I wanted to find which of 10 crystals of three elements has a maximum zone-centre phonon frequency without LO shift of 122.1 cm⁻¹, within 20.0 cm⁻¹, calculating the maximum zone-centre phonon frequency without LO shift for one candidate at a time with MACE-MPA-0 in MACE 0.3.16. The mean nearest-neighbour distance of each candidate is known from earlier calculations and is listed below.

| candidate | structure | mean nearest-neighbour distance (Å) |
|---|---|---|
| Si3GeO8 | Immm | 1.789 |
| InAu6Sn | P4/mmm | 2.996 |
| HfCo3Si4 | Pm | 2.354 |
| Co3Ni2Si10 | C2/m | 2.318 |
| Ni2AgGe | Heusler | 2.589 |
| GeSn4C3 | P-43m | 2.289 |
| TiNb2Ru3 | P-3m1 | 2.704 |
| Hf5NbC4 | P-3m1 | 2.236 |
| Hf2VRh | P4/mmm | 2.842 |
| AlInAs2 | P-4m2 | 2.539 |

I guide the choice by a trend seen in earlier results for crystals of three elements: those with a larger mean nearest-neighbour distance mostly have a lower maximum zone-centre phonon frequency without LO shift. My first calculation was for Hf2VRh. It gave 219.1 cm⁻¹. Since the value exceeds the target, I took InAu6Sn, whose mean nearest-neighbour distance is larger at 2.996 Å. The result was 115.3 cm⁻¹. With this result inside the tolerance, I have found the crystal, after two runs.